### Tuning the in-plane stress of AlBN2 (R3m) by biaxial strain in the (0001) plane

At what biaxial strain in the (0001) plane would the in-plane stress of AlBN2 (R3m) reach -7.438 GPa, within 1.000 GPa? Calculations with optB88-vdW in CP2K 2026.2 were used to find out. Only a fixed set of settings was available for the simulations: -1.6, -0.8, +0.8 and +1.6 %.

The first run, at +1.6 %, gave 8.300 GPa.

The value so far was too high. Since more stretching needs more tensile stress, the next run used -0.8 %, which gave -4.622 GPa.

A straight line through the last two runs reached the target at about -1.32 %. The nearest available setting was -1.6 %, which gave -9.573 GPa.

Although -7.438 GPa fell between the values for -1.6 % and -0.8 %, neither was within the tolerance, and no setting lay between them. -1.6 % was the closer, giving -9.573 GPa. A straight-line estimate between the pair placed the target at about -1.26 %.